We seek the biaxial strain in the (0001) plane that brings the density of states near the Fermi level of Ti6SeS5 (P-6m2) to 0.516 states/eV per atom, within 0.006 states/eV per atom, using PBEsol calculations in VASP. Restriction: the setting is limited to -1.5, -0.75, 0, +0.75 and +1.5 %.

At 0 %, the first run gives 0.566 states/eV per atom. The result exceeds the target. To find the direction, a second run is made at -1.5 %, giving 0.501 states/eV per atom. Target bracketed by -1.5 % and 0 %. Next: -0.75 %, giving 0.532 states/eV per atom. Search ended without a match. Adjacent settings -1.5 % and -0.75 % bracket 0.516 states/eV per atom, yet neither is within the tolerance. The nearer result is that of -1.5 %, 0.501 states/eV per atom. By linear interpolation, the target would be reached at about -1.14 %.